One of 12 crystals of space group P-31m is to be identified whose transverse speed of sound comes to 2.372 km/s, within 0.080 km/s. The candidates are calculated in turn with MACE-MPA-0 in MACE.

The candidates are listed below with their mean atomic mass, which is known beforehand.

| candidate | mean atomic mass (u) |
|---|---|
| Fe7Ni2 | 56 |
| HgAs2O6 | 50 |
| Mn2FeC6N6 | 21 |
| AlInAg2O4 | 53 |
| AuPdSn2 | 135 |
| LiGaPb2O6 | 59 |
| MgNi5Te6 | 90 |
| Ti6NO2 | 37 |
| LaCrTeO6 | 46 |
| AlIn5Ag6O12 | 60 |
| Sc2GaIn3Cu6O12 | 45 |
| SrAs2O6 | 37 |

The selection relies on a trend found earlier for crystals of space group P-31m: a higher mean atomic mass mostly accompanies a lower transverse speed of sound.

Starting with AuPdSn2, one obtains 1.452 km/s.

The value lies below the target. Choosing a lower mean atomic mass, the next candidate is MgNi5Te6 at 90 u, giving 1.863 km/s.

Being below the target, the result points to a crystal with a lower mean atomic mass. For AlIn5Ag6O12, with 60 u, the calculation gives 2.319 km/s.

The crystal thus meets the target of 2.372 km/s, and no further candidate is examined.